For CaSiO3 (cubic perovskite), the pressure required to bring the density to 4.27 g/cm³, within 0.01 g/cm³, was established by a series of CHGNet 0.3.0+D3(BJ) calculations with the chgnet package. The available settings are restricted to 0, 3, 6 and 9 GPa.

A value of 4.22 g/cm³ resulted from the initial run at 0 GPa.

The value obtained so far was too low. Since pressure raises the density, the search moved to 6 GPa, which gave 4.34 g/cm³.

A straight line through the last two runs reaches the target at about 2.5 GPa. The nearest available setting, 3 GPa, gave 4.27 g/cm³.

The target of 4.27 g/cm³ is thus met within the tolerance, and the search was concluded after three runs.